We search 10 crystals of space group R3m that contain carbon for one with a formation energy of 0.407 eV/atom, within 0.070 eV/atom. Each candidate is calculated in turn with PET-OMat-S in UPET.

For each candidate the mean nearest-neighbour distance is already known from earlier calculations:

```
candidate  mean nearest-neighbour distance (Å)
HfTi3CN3                                 2.163
MoSiC2                                   1.931
HfAlSiC                                  2.316
V2GaC                                    2.193
VSi4C5                                   1.900
Nb2GaC                                   2.358
TiTaVC2                                  2.117
Ta2GaC                                   2.345
Zn2Si2C3                                 1.924
Zr2Hf2CN3                                2.276
```

In earlier results for crystals of space group R3m that contain carbon, a larger mean nearest-neighbour distance usually came with a lower formation energy. The search makes use of this. We start with Zr2Hf2CN3, which gives -1.632 eV/atom. We need a higher value, so we choose Zn2Si2C3 with its smaller mean nearest-neighbour distance of 1.924 Å. It gives 0.422 eV/atom. So this is the crystal that matches the target of 0.407 eV/atom, and the search ends.